A target Young's modulus among crystals that contain oxygen

Which of 12 crystals that contain oxygen has a Young's modulus of 71.92 GPa, within 8.00 GPa? To find out, I calculated the Young's modulus with PBEsol in the unnamed code for one candidate after another. Each candidate's formation energy is known from earlier calculations and is given in the following table.

```
candidate          formation energy (eV/atom)
Cd2SeO (P-4m2)                        -0.7346
Ba3GaO (Pm-3m)                        -1.1959
ScTaO4 (Pmn2_1)                       -3.1405
TiVO4 (Pnc2)                          -2.7422
GaBiTeO6 (P312)                       -1.4190
WSiGe2O8 (Cmm2)                       -1.9345
Lu3GaO6 (R-3)                         -3.1850
LiScO2 (P4_12_12)                     -2.9023
MgZn3O4 (P4/mmm)                      -1.7127
La2Zr2O7 (Fd-3m)                      -3.5683
CaMgSn2O6 (R3)                        -2.2406
YCd2BiBr2O4 (Pm)                      -1.6900
```

In my earlier results for crystals that contain oxygen, those with a higher formation energy mostly have a lower Young's modulus. I used this to guide the choice, but only within crystals that contain oxygen.

The search began with LiScO2, which gave a Young's modulus of 54.71 GPa. That is too low, so I moved to a crystal with a lower formation energy: Lu3GaO6, at -3.1850 eV/atom. It gave 181.88 GPa. Too high. I picked ScTaO4 next, with a higher formation energy of -3.1405 eV/atom, and obtained 69.33 GPa. The value is close enough to 71.92 GPa, so this crystal is the one I wanted, found after three runs.